# The share of Zn replaced by Cd needed for a chosen lattice parameter c in MgZn5O6 (C2)

Target: a lattice parameter c of 6.5688 Å for MgZn5O6 (C2), with a tolerance of 0.0300 Å. We vary the share of Zn replaced by Cd and calculate each case with PBE in CP2K 2026.2. Any run has to use one of 0, 20, 60, 80 and 100 %. Settings in between are not available.

Starting from 60 %, we obtain 6.9612 Å. That is too high. One run does not tell us which way to go, so we try 0 % next and get 6.5587 Å. The result matches 6.5688 Å within the tolerance, which ends the search after two runs.